# YBi (rock salt): finding the share of Bi replaced by Sb that gives a chosen Debye temperature

At which share of Bi replaced by Sb does the Debye temperature of YBi (rock salt) come to 265 K, within 3 K? I answered this with r2SCAN calculations in the unnamed code. The settings are limited to 0, 25, 50, 75 and 100 %, so any run has to use one of them.

I started at 50 %, which gave 249 K.

The value is too low, and one run alone does not show the direction. A second run at 75 % gave 264 K.

Since this lies within the tolerance, no further runs were needed. The search took two runs in total.